We search 12 crystals of two elements for a mean nearest-neighbour distance of 2.574 Å, within 0.020 Å, calculating one candidate at a time with TM in VASP 6.6.1. For each candidate, the mean atomic mass is known in advance, as the following table shows.

| candidate | mean atomic mass (u) |
|---|---|
| Ga7Pd3 (Im-3m) | 80.7 |
| Mo3Sn (Pm-3n) | 101.6 |
| Pd3Sn (Cu3Au type) | 109.5 |
| Hf3C2 (R-3m) | 111.9 |
| TiAu (P4/nmm) | 122.4 |
| NbCo2 (cubic Laves) | 70.3 |
| SiS2 (I-42d) | 30.7 |
| CdO (rock salt) | 64.2 |
| CoCu (CsCl type) | 61.2 |
| AlRu (CsCl type) | 64.0 |
| AlSb (P4_2/mnm) | 74.4 |
| Al5Ru (I4/mcm) | 39.3 |

Within crystals of two elements, those with a higher mean atomic mass have in earlier results mostly shown a larger mean nearest-neighbour distance, so the mean atomic mass serves as a guide when choosing among the candidates. The search starts with Mo3Sn, for which the result is 2.618 Å. Since the result is above the target, we turn to a crystal with a lower mean atomic mass, namely Ga7Pd3 (80.7 u). It gives 2.565 Å. We have therefore found the crystal in question and can stop here.